Adjusting strain along [010] under uniaxial stress to reach a target volume per atom in TiSi (Cmmm)

This search looks for the strain along [010] under uniaxial stress that brings the volume per atom of TiSi (Cmmm) to 14.66 Å³ within 0.01 Å³. All runs use PBE in VASP. We can run the calculations at -1, 0, +1 and +2 %, and at no other settings.

The first run, at +2 %, gives 14.73 Å³. The value so far is too high. Because stretching a crystal usually gives it more volume, the next run uses +1 %, which gives 14.66 Å³. The search is complete after two runs, since the value meets the tolerance.